We want the shear strain between [110] and [001] at which the band gap of AlP (zinc blende) comes to 1.35 eV, give or take 0.01 eV, and we are finding it with PBEsol in Quantum ESPRESSO. We can carry out the calculations at 0, +1.2, +2.4 and +3.6 %, and at no other settings.

At 0 %, the starting point, the result is 1.45 eV. A value that is too high from the very end of the range narrows things down to one side. Our next run therefore used +1.2 %, and it returned 1.39 eV.

A linear estimate from the last two runs points to about +2.0 %. The nearest available setting is +2.4 %, and it gives 1.33 eV. The search ends without a match. The target of 1.35 eV falls between the results for +1.2 % and +2.4 %, two neighbouring settings, yet both miss the tolerance. +2.4 % comes closest at 1.33 eV, and interpolating linearly puts the target at roughly +2.0 %.

The table below lists every run described above, in the order in which it was done.

\begin{tabular}{lr}
\hline
strain (\%) & band gap (eV) \\
\hline
0 & 1.45 \\
1.2 & 1.39 \\
2.4 & 1.33 \\
\hline
\end{tabular}